# Screening crystals that contain boron for a target effective electron mass

This search covers 10 crystals that contain boron and targets an effective electron mass of 0.30 mₑ within 0.01 mₑ. The effective electron mass is calculated for each candidate in turn, with r2SCAN+D4 in VASP 6.6.1.

For each candidate, the band gap is already known from earlier calculations:

| candidate | structure | band gap (eV) |
|---|---|---|
| GaB7N8 | Imm2 | 1.585 |
| B2SbP | R3m | 0.501 |
| AgBO2 | I-42d | 1.699 |
| B12AsP | R3m | 2.776 |
| BSb | zinc blende | 0.854 |
| BP | zinc blende | 1.422 |
| BPO4 | I-4 | 8.341 |
| MgB2H8 | P4_2nm | 5.789 |
| GaB3N4 | Imm2 | 1.943 |
| GaBN2 | P-4m2 | 3.605 |

We are guided by a trend from earlier results for crystals that contain boron: a larger band gap mostly comes with a larger effective electron mass.

The first result, for MgB2H8, is 0.60 mₑ. To bring the value down, the search moves to a smaller band gap and takes B2SbP (0.501 eV), which gives 0.31 mₑ. This crystal fits the search, and no further candidates need to be checked.